In this part we want to find the share of S replaced by Te at which the film height of In2S3 (single layer) reaches 6.37 Å, within 0.03 Å. To answer this we ran calculations with PET-OMAD-S in UPET. Only the settings 0, 16.7, 66.7, 83.3 and 100 % were possible for the runs.

At 66.7 %, the result is 6.45 Å. The value is above the target, but from a single run we do not know in which direction to move. A second run at 100 % gives 6.93 Å. We went in the wrong direction there. Switching to the other side, at 0 %, gives 5.99 Å. Drawing a straight line through the last two results puts the target near 40 %, so we ran the closest available setting, 16.7 %, and got 6.37 Å. That lies within the tolerance of the target, so no more runs are needed.